### Search among crystals that contain neodymium for a target volume per atom

The aim was to find, among 11 crystals that contain neodymium, one whose volume per atom is 20.523 Å³ to within 0.700 Å³. I used r2SCAN in the unnamed plane-wave code and calculated one candidate at a time. The mean atomic mass of each candidate is already known and is listed below.

| candidate | mean atomic mass (u) |
|---|---|
| Nd3Tl (Cu3Au type) | 159 |
| NdAgO2 (I4_1/amd) | 71 |
| Nd2CuO4 (I4/mmm) | 59 |
| NdGa3 (Cu3Au type) | 88 |
| NaNdO2 (I4_1/amd) | 50 |
| NdSe (rock salt) | 112 |
| NdS (rock salt) | 88 |
| NdB6 (Pm-3m) | 30 |
| CaNdMg4 (F-43m) | 47 |
| NdTe (rock salt) | 136 |
| LaNdS2 (P4/mmm) | 87 |

I relied on a trend seen in earlier results for crystals that contain neodymium: where the mean atomic mass is higher, the volume per atom is mostly larger as well.

I started with Nd2CuO4, which gives 13.173 Å³. That is too low, so I turned next to a crystal with a higher mean atomic mass: NdGa3, whose mean atomic mass is 88 u. It gives 20.277 Å³. This crystal is the one I was looking for.